This memo sets out a search among 12 crystals of space group P3m1 for a band gap of 1.816 eV within 0.100 eV, calculating one candidate at a time with PBE0@PBE in GPAW 26.7.0. All structures were first relaxed at the r2SCAN level. The candidates and their known mean atomic masses are listed below.

| candidate | mean atomic mass (u) |
|---|---|
| MgPbTeSe | 109.52 |
| Zn3HgSe4 | 89.08 |
| Zn4Se3S | 66.31 |
| Si7GeC8 | 22.83 |
| WSi2GeO8 | 36.72 |
| ZnHgS2 | 82.52 |
| Zn5HgS6 | 59.99 |
| Mg3Se2S | 43.82 |
| ZrSi2GeO8 | 29.00 |
| Sn2PbTe2Se | 129.80 |
| Al5GaAs3P3 | 43.53 |
| MgCdSeS | 61.94 |

Among crystals of space group P3m1, a higher mean atomic mass has generally gone with a smaller band gap in earlier results, and the search is steered accordingly. The first calculation, for Mg3Se2S, yields 4.341 eV. Being too high, this points towards a higher mean atomic mass. The candidate Zn3HgSe4, with a mean atomic mass of 89.08 u, gives 1.820 eV. This crystal meets the requirement, and no further candidates need checking.